At which biaxial strain in the (001) plane does the strain normal to the plane of Ta6NbC7 (Immm) come to 0.58 %, within 0.06 %? Calculations with r2SCAN, run in the unnamed code, are used to settle this. The available settings are -1, -0.5, +0.5 and +1 %, and runs at any other setting are not possible.

The initial run is made at +0.5 % and returns −0.28 %. The value obtained so far is too low. Because a crystal that is stretched in a plane usually gets thinner across it, the search moves to −0.5 %, which gives 0.29 %. A linear estimate based on the last two runs gives about −1.01 %, and the run at the nearest available setting, −1 %, results in 0.59 %. Since the result falls inside the tolerance, the search is complete after three runs.